We searched among 11 crystals of the Cu3Au type for one with a density of 2.089 g/cm³, within 0.400 g/cm³, calculating the density of one candidate at a time with PBE in the unnamed plane-wave code. We already had the mean atomic mass for all candidates, as shown in the table.

| candidate | mean atomic mass (u) |
|---|---|
| Cs3Al | 106.43 |
| AgSb3 | 118.29 |
| Cs3Ga | 117.11 |
| Ca3Nb | 53.29 |
| OsSb3 | 138.88 |
| Al3Cl | 29.10 |
| Y3Rh | 92.41 |
| Cs3In | 128.39 |
| Os3C | 145.68 |
| Hf3Ru | 159.13 |
| CoCl3 | 41.32 |

The choice was guided by earlier results for crystals of the Cu3Au type: among them, a higher mean atomic mass mostly came with a higher density. We began with Ca3Nb and obtained 2.867 g/cm³. Being too high, the result led to the choice of CoCl3, a crystal with a lower mean atomic mass of 41.32 u, which yielded 3.377 g/cm³. Contrary to the rule of thumb, the value for CoCl3 lay further from the target, which showed that mean atomic mass alone did not decide the outcome. We continued. Since the last result was too high, a candidate with a lower mean atomic mass was taken. For Al3Cl (29.10 u), 2.346 g/cm³ was obtained. The result was within the tolerance of the target, which identified this crystal as the one sought.